**Search for the biaxial strain in the (001) plane that gives Ni6Ir2Si7Ge (Pm) the wanted volume per atom**

Calculations with PBEsol (VASP) were used to establish which biaxial strain in the (001) plane brings the volume per atom of Ni6Ir2Si7Ge (Pm) to 12.746 Å³, with a tolerance of 0.010 Å³. At -1, -0.5, 0, +0.5 and +1 %, and at no other setting, runs could be performed.

Starting at 0 %, the calculation yields 12.655 Å³. Given that stretching a crystal usually gives it more volume, and that the value so far is too low, the next setting is +0.5 %. It gives 12.712 Å³. From a straight line through the two most recent results, the target should be met at roughly +0.80 %. At +1 %, the nearest available setting, the result is 12.768 Å³. Between the adjacent settings +0.5 % and +1 % the results enclose 12.746 Å³ without either lying within the tolerance. A linear estimate between them gives about +0.80 %. The closest of the computed results is 12.768 Å³, obtained for +1 %.